We searched 10 crystals of four elements for an elastic constant C11 of 119.0 GPa (within 7.0 GPa). The elastic constant C11 of each candidate was computed in turn with PET-OMat-S in UPET 0.3.1. The volume per atom of each candidate is known from earlier calculations and is listed below.

| candidate | structure | volume per atom (Å³) |
|---|---|---|
| ZrInNiAu | P4mm | 18.72 |
| AlFe2BiO6 | R3 | 11.44 |
| TiTaAlW | P4mm | 16.63 |
| B3BiSbAs | P3m1 | 17.80 |
| TiAlCoRh | P4mm | 13.46 |
| ZrTaCoSi2 | I-4m2 | 15.80 |
| MnFeNi3Ir3 | P-4m2 | 12.55 |
| BeCdSeS | R3m | 21.50 |
| Ta3Co2NiSi3 | P3m1 | 15.18 |
| Li4CuAgBi2 | R3m | 18.73 |

Earlier results for crystals of four elements show that those with a larger volume per atom mostly have a lower elastic constant C11, and we use this to guide the choice among them. Calculating TiAlCoRh first, we find an elastic constant C11 of 239.2 GPa. The value lies above the target, so we move to B3BiSbAs, whose larger volume per atom of 17.80 Å³ should help. It gives 202.2 GPa. Being above the target, this calls for a candidate with a larger volume per atom. BeCdSeS, at 21.50 Å³, gives 78.1 GPa. Since the value is too low, the next candidate should have a smaller volume per atom. We chose Li4CuAgBi2, with 18.73 Å³, and found 75.4 GPa. Against expectation, the value for Li4CuAgBi2 moved away from the target, so the volume per atom is only part of the picture. We continue nonetheless. Since the value is too low, the next candidate should have a smaller volume per atom. We chose ZrInNiAu, with 18.72 Å³, and found 120.8 GPa. This is within the tolerance of the target value, so this crystal is the one we were looking for, found after five runs.